Finding a prescribed electron affinity within films with (110) faces that contain chlorine

The task is to find, among 13 films with (110) faces that contain chlorine, a crystal whose electron affinity is 2.12 eV, with a tolerance of 0.10 eV. Each candidate is calculated in turn using PBE in Quantum ESPRESSO. Previous calculations provide the band gap of each candidate, and the table below gathers them together.

```
candidate         crystal structure                     film  band gap (eV)
NaCl(110)                 rock salt                    6.0 Å           4.01
Cs2PbCl6(110)                 Fm-3m                    7.6 Å           1.63
CuCl(110)               zinc blende                    9.6 Å           1.09
KCl(110)                  CsCl type                   10.8 Å           4.21
SrCa2Cl2F4(110)                   –  10 Å, Cl at the surface           5.50
BaSrCl2F2(110)                 Imma                    8.6 Å           5.09
AgCl(110)                 rock salt                   11.9 Å           1.08
CsTlICl(110)                   P4mm                   14.1 Å           3.04
BaCl2(110)                 fluorite                   10.3 Å           4.78
Cs2LiCl3(110)                  Cmcm                    4.2 Å           4.49
Cs2PtBr4Cl2(110)                  –   8 Å, Cl at the surface           1.76
CsRbClF(110)                   P4mm                    9.5 Å           4.47
CsCl(110)                 rock salt                   17.5 Å           4.19
```

Earlier results for films with (110) faces that contain chlorine show that those with a larger band gap mostly have a smaller electron affinity. This guides the choice of the next candidate. First, CsRbClF(110) is calculated, giving 1.17 eV. The result is below the target. We therefore move to a smaller band gap and take NaCl(110) (4.01 eV), which gives 2.08 eV. This crystal is therefore the one we were looking for, and no further candidates need checking.